The aim is to find, among 15 crystals of two elements, a crystal whose density is within 0.200 g/cm³ of 8.095 g/cm³. Each candidate is calculated in turn with PBE in the unnamed code. For all candidates, the mean atomic mass is known beforehand and listed below.

| candidate | structure | mean atomic mass (u) |
|---|---|---|
| Lu3F2 | Pm-3m | 113 |
| VI | CsCl type | 89 |
| Al2Ni | CdI2 type | 38 |
| Si2Ge | R3m | 43 |
| Sr3Ni | Cu3Au type | 80 |
| ZrSi2 | Fddd | 49 |
| GaS2 | P6/mmm | 45 |
| SbI2 | I4/mmm | 125 |
| MgO5 | P6/mmm | 17 |
| B3C2 | P-6m2 | 11 |
| NiSi | CsCl type | 43 |
| AgRh4 | P4/mmm | 104 |
| SiP5 | P-3m1 | 30 |
| AgCl | rock salt | 72 |
| BeSe4 | P4/mmm | 65 |

Previous results for crystals of two elements link a higher mean atomic mass mostly to a higher density, and the choice is based on this.

First, VI is calculated, giving 6.104 g/cm³. Too low. The next candidate has a higher mean atomic mass: Lu3F2, at 113 u, gives 8.139 g/cm³. This crystal matches the target of 8.095 g/cm³ within tolerance and is the one sought, found after two runs.